This section describes a search among 14 crystals that contain oxygen for a band gap of 3.2 eV, within a tolerance of 0.2 eV. Each candidate was calculated in turn with PBEsol as implemented in Quantum ESPRESSO 7.5. The following table lists the mean nearest-neighbour distance of each candidate, taken from earlier calculations.

<table>
<tr><th>candidate</th><th>structure</th><th>mean nearest-neighbour distance (Å)</th></tr>
<tr><td>HgO</td><td>zinc blende</td><td>2.255</td></tr>
<tr><td>La2HfNiO6</td><td>P4/mmm</td><td>2.096</td></tr>
<tr><td>MgAlInO4</td><td>Imma</td><td>1.976</td></tr>
<tr><td>MnSnO3</td><td>R-3</td><td>2.062</td></tr>
<tr><td>Na2LiRh3O6</td><td>C2/m</td><td>2.115</td></tr>
<tr><td>V2PNO</td><td>P2/m</td><td>2.023</td></tr>
<tr><td>Cd2GeO4</td><td>I-42d</td><td>1.897</td></tr>
<tr><td>Li2TiWO6</td><td>P4/mmm</td><td>1.980</td></tr>
<tr><td>Sn2Pb4Sb2O13</td><td>Imm2</td><td>2.081</td></tr>
<tr><td>KLiTa2O6</td><td>Pmm2</td><td>2.027</td></tr>
<tr><td>Ta2ZnO6</td><td>C2/m</td><td>1.878</td></tr>
<tr><td>KAlSiO4</td><td>P31c</td><td>1.830</td></tr>
<tr><td>Zr2TiNbO8</td><td>C222</td><td>2.010</td></tr>
<tr><td>Cs2TaNbO6</td><td>Fm-3m</td><td>2.212</td></tr>
</table>

Among crystals that contain oxygen, a larger mean nearest-neighbour distance mostly goes with a smaller band gap, according to earlier results. This guides which candidate to try next.

For the first candidate, MnSnO3, the calculation yields a band gap of 0.0 eV.

Too low a value calls for a smaller mean nearest-neighbour distance. The next candidate is Ta2ZnO6, at 1.878 Å, and it gives 3.8 eV.

The linear estimate based on the last two results is a mean nearest-neighbour distance of about 1.907 Å. We therefore calculated Cd2GeO4, whose mean nearest-neighbour distance of 1.897 Å is the closest among those left, and obtained 1.0 eV.

Taken together, the results so far and the rule that guided the search place the wanted crystal at a mean nearest-neighbour distance between 1.878 Å and 1.897 Å. None of the candidates not yet computed falls within this interval, so the search ends here. The closest result was obtained for Ta2ZnO6, at 3.8 eV.